### Crystals of space group P4/nmm: search by volume per atom

Target: volume per atom = 23.95 Å³ ± 0.60 Å³. Candidates: 14 crystals of space group P4/nmm. Method: PBE in VASP, one candidate per run.

The mean atomic mass of each candidate is already known and is listed below.

```
candidate  mean atomic mass (u)
Hf2S                     129.68
La2Ta2O                  131.14
NdHf                     161.37
LaHfO                    111.13
WO3                       57.96
TiClF                     34.10
InNiF                     64.17
Sc2Os                     93.38
KSiH                      22.73
ZrSnI                    112.28
NiSi2                     38.29
RuW2                     156.25
ReCl                     110.83
SnBi4Te                  180.37
```

In earlier results for crystals of space group P4/nmm, the volume per atom mostly rises with the mean atomic mass: a higher mean atomic mass goes with a larger volume per atom. The candidates are chosen accordingly.

Calculation begins with ZrSnI, which gives 28.02 Å³. Since the value lies above the target, Sc2Os is chosen for its lower mean atomic mass of 93.38 u. It yields 20.06 Å³. A straight line through the last two results puts the target at a mean atomic mass of about 102.62 u. Of the crystals left, ReCl comes nearest, with 110.83 u, and gives 16.07 Å³. The result for ReCl does not follow the rule of thumb and moves away from the target. The mean atomic mass alone does not govern the outcome. The search continues. Since the value lies below the target, LaHfO is chosen for its higher mean atomic mass of 111.13 u. It yields 23.59 Å³. With this result the crystal matches the target of 23.95 Å³ within the tolerance, and the search stops.